At which share of Si replaced by As does the distance to the site's neighbours of Si7Ge3 (Imm2) come to 2.488 Å, within 0.001 Å? Calculations with PET-OMat-S, carried out in UPET 0.3.1, are used to answer this. Calculations can be carried out only at the following settings: 0, 2.86, 7.14 and 14.29 %.

The search begins at 7.14 %, where the result is 2.491 Å.

The result lies above the target, and one run alone does not indicate the direction of change. A second run at 14.29 % gives 2.496 Å.

A linear estimate from the last two results places the target at about 2.8 %. The closest setting available, 2.86 %, gives 2.488 Å.

The result agrees with the target of 2.488 Å within the tolerance, so the search is complete after three runs.